## Setting biaxial strain in the (001) plane so that In4SbAs3 (Amm2) has the wanted volume per atom

At which biaxial strain in the (001) plane does the volume per atom of In4SbAs3 (Amm2) reach 30.0 Å³, within 0.1 Å³? We answer this with PBE calculations in GPAW. The settings available for the runs are -4.5, -3, -1.5 and 0 %, and no others.

The first run, at 0 %, gives 31.1 Å³. The current value is too high. From physics, stretching a crystal usually gives it more volume. That points us to −1.5 %, and the run gives 30.7 Å³.

From the last two runs, a linear estimate points to −4.1 %. Rounding to the nearest available setting, we run at −4.5 % and obtain 29.7 Å³. Following a straight line through the two latest results, the target should lie near −3.6 %. The run at −3 %, the nearest setting, gives 30.2 Å³. The search stops here. The results for −4.5 % and −3 %, adjacent settings, enclose the target of 30.0 Å³, but neither is close enough. We record −3 %, with 30.2 Å³, as the closest, and estimate by linear interpolation that the target would be reached at about −3.6 %.